Determination of the thickness of a film with (110) faces required for a target minimum direct gap in CaC2 (I4/mmm)

The aim was to identify the thickness of a film with (110) faces at which CaC2 (I4/mmm) has a minimum direct gap of 1.498 eV, within 0.020 eV. To this end, PBEsol+D3 calculations were carried out with GPAW. The atomic positions and cell parameters had been optimized with r2SCAN before these calculations were performed. Runs can be performed only at the settings 8.1, 10.8, 13.5 and 16.2 Å, and no intermediate values are accessible.

At 13.5 Å, a value of 1.571 eV was obtained. The first result is above the target, so a second point at 16.2 Å was calculated to find the direction of change. A value of 1.490 eV was obtained. The deviation from the target of 1.498 eV is smaller than the tolerance, and the search was stopped at this point.